# Finding the biaxial strain in the (001) plane at which Al2GaN3 (Cm) reached a chosen density

Using CHGNet 0.3.0 in the chgnet package, we searched for the biaxial strain in the (001) plane at which the density of Al2GaN3 (Cm) came to 4.188 g/cm³, within 0.007 g/cm³. We were able to run the calculations at 0, +1.2, +2.4 and +3.6 % and at no other settings.

The first setting tried was +2.4 %, and the result was 4.092 g/cm³.

At this point the value was too low. From physics, stretching a crystal usually lowers its density. Following this, 0 % was run next and gave 4.183 g/cm³. The run at 0 % gave 4.183 g/cm³, which met the target of 4.188 g/cm³. In total, two runs were needed.